**Finding the strain along [001] under uniaxial stress that gives YNbCoAu (Amm2) a target density**

This search asks at which strain along [001] under uniaxial stress the density of YNbCoAu (Amm2) reaches 9.966 g/cm³, within 0.005 g/cm³. PBEsol calculations in Quantum ESPRESSO 7.5 answer it. Runs exist only at the following settings: -1.5, -0.75, 0, +0.75 and +1.5 %.

Starting at 0 %, the calculation gives 9.989 g/cm³. So far the result is too high. Because stretching a crystal usually lowers its density, the next run uses +1.5 % and obtains 9.941 g/cm³. From a linear estimate through the last two points, the target lies near +0.72 %. We take +0.75 %, the nearest setting, and get 9.966 g/cm³. This value falls within the tolerance of the target, so the search ends here after three runs.

This table collects the runs described so far and keeps their order of execution.

```
strain (%)	density (g/cm³)
0	9.989
1.5	9.941
0.75	9.966
```